My aim was to find a crystal among 9 crystals that contain bismuth with a mean nearest-neighbour distance of 2.12 Å, allowing a deviation of 0.04 Å. Each candidate was calculated separately with PET-OMat-S in UPET.

I started from the known mean atomic mass of the candidates, listed below.

```
candidate          structure  mean atomic mass (u)
FeBiI                 Pmn2_1                 130.6
AgAuSn6Bi2                P2                 143.5
AgBiO2                  C2/m                  87.2
Bi2AsSeCl              I-4m2                 121.5
Bi4Te3                  R-3m                 174.1
AlBiO3      cubic perovskite                  56.8
SnBi2Se4               I-4m2                 121.8
Ag5Bi                    R32                 124.7
CuBiTe2                  R3m                 131.9
```

Among crystals that contain bismuth, a higher mean atomic mass mostly goes with a larger mean nearest-neighbour distance, according to earlier results. This helped me decide which candidate to try.

The search started with FeBiI, whose mean nearest-neighbour distance turned out to be 2.64 Å. To bring the result down, I went to AgBiO2, which has a lower mean atomic mass (87.2 u). Its result was 2.10 Å. So this is the crystal I was searching for, and I stopped at this point.